We look for the number of layers that gives GeS (Pnma) a minimum direct gap of 1.45 eV, within 0.02 eV, using rVV10 calculations in the unnamed code. Keep in mind that calculations are possible at 1, 2, 3 and 5 layers only.

At 2 layers, the first run gives 1.58 eV. This is too high, and a single run does not show which way to go, so a second run is made at 5 layers. It gives 1.45 eV. This result lies within the tolerance, and the search ends here.